Band gap across sheets that contain nitrogen: search for a target value

Which of 8 sheets that contain nitrogen has a band gap of 1.894 eV, within 0.100 eV? We calculate the band gap for one candidate at a time with revPBE in SIESTA.

Earlier calculations provide the following values of the mean nearest-neighbour distance for the candidates.

| candidate | mean nearest-neighbour distance (Å) |
|---|---|
| ZrBrN | 2.423 |
| BN | 1.462 |
| Al3BN4 | 1.637 |
| ZrNCl | 2.366 |
| ZrIN | 2.475 |
| AlBN2 | 1.552 |
| AlN | 1.817 |
| AlB3N4 | 1.512 |

The choice follows a trend in earlier results for sheets that contain nitrogen: where the mean nearest-neighbour distance is larger, the band gap is mostly smaller. The search begins with AlN. Its band gap comes out at 3.142 eV. This is too high, so the next candidate has a larger mean nearest-neighbour distance: ZrNCl, at 2.366 Å. It gives 1.830 eV. This meets the target of 1.894 eV, and the search stops after two runs.